The aim is to find, among 12 crystals of space group Fd-3m, one with a formation energy of -3.41 eV/atom (tolerance 0.10 eV/atom). Candidates are calculated one by one using r2SCAN in VASP 6.6.1.

For each candidate, the mean nearest-neighbour distance is already known from earlier calculations and is given here.

```
candidate  mean nearest-neighbour distance (Å)
ScAl                                      2.93
La2Ti2O7                                  2.06
Os2Bi2O7                                  2.07
Ge2Bi2O7                                  2.01
Y2Ti2O7                                   2.02
Sc2Os2O7                                  2.04
In2Os2O7                                  2.05
LiIn                                      2.95
AuO2                                      2.10
GaInAs2                                   2.72
Sc2Ti2O7                                  1.99
Y2Si2O7                                   1.90
```

Among crystals of space group Fd-3m, a larger mean nearest-neighbour distance has mostly gone with a higher formation energy in earlier results. The search used this as a guide. The first candidate is ScAl, with a formation energy of -0.07 eV/atom. As the result exceeds the target, the next candidate has a smaller mean nearest-neighbour distance. AuO2 (2.10 Å) yields 0.31 eV/atom. The result for AuO2 moved away from the target, against the rule of thumb, so mean nearest-neighbour distance does not decide the matter on its own. The search continues. With the result too high, the next choice is Y2Si2O7, which has a smaller mean nearest-neighbour distance (1.90 Å). The calculation gives -3.41 eV/atom. This crystal is therefore the one sought, and the search ends here.